At which pressure does the lattice parameter a of W2Mo2SeS7 (P3m1) come to 3.1703 Å, within 0.0008 Å? This is determined with r2SCAN+D3(BJ) in VASP. The accessible settings are limited to 0, 0.5, 1, 1.5 and 2 GPa.

A first run at 0 GPa gives 3.1849 Å.
1 GPa is chosen next because the value is too high and pressure usually shortens the lattice parameters. It gives 3.1763 Å.
From a straight line through the last two results, the target lies at about 1.70 GPa. We run at 1.5 GPa, the nearest setting available, and obtain 3.1721 Å.
The result moved toward the target without reaching it, so we continue to 2 GPa, which gives 3.1681 Å.
The search ends without a match: 1.5 GPa and 2 GPa are adjacent settings whose results bracket 3.1703 Å, but both lie outside the tolerance. 1.5 GPa comes closest, at 3.1721 Å, and a straight line between the two results meets the target near 1.72 GPa.